We look for a crystal among 11 crystals that contain fluorine whose density is 3.257 g/cm³, to within 0.100 g/cm³. Candidates are calculated one by one with r2SCAN in the unnamed plane-wave code. The table below gives the mean atomic mass of every candidate, which is known beforehand.

| candidate | mean atomic mass (u) |
|---|---|
| ZrSF6 (Fm-3m) | 29.66 |
| Yb2F (I4/mmm) | 121.70 |
| NaHgF3 (cubic perovskite) | 56.11 |
| CuF (P6_3/mmc) | 41.27 |
| Rb2KAsF6 (Fm-3m) | 39.89 |
| RbBiF6 (R-3) | 51.05 |
| BaF2 (fluorite) | 58.44 |
| CuF (wurtzite) | 41.27 |
| CuF (NiAs type) | 41.27 |
| Ca3MgF8 (Cmmm) | 24.71 |
| HfTl2F6 (Fm-3m) | 77.92 |

Earlier results for crystals that contain fluorine show that those with a higher mean atomic mass mostly have a higher density. This guides the choice of the next candidate.

The first candidate is CuF (wurtzite), whose density comes out at 6.052 g/cm³. The result lies above the target, so the search moves to a lower mean atomic mass. Ca3MgF8, at 24.71 u, gives 3.273 g/cm³. That matches the target of 3.257 g/cm³, so this crystal is the one sought.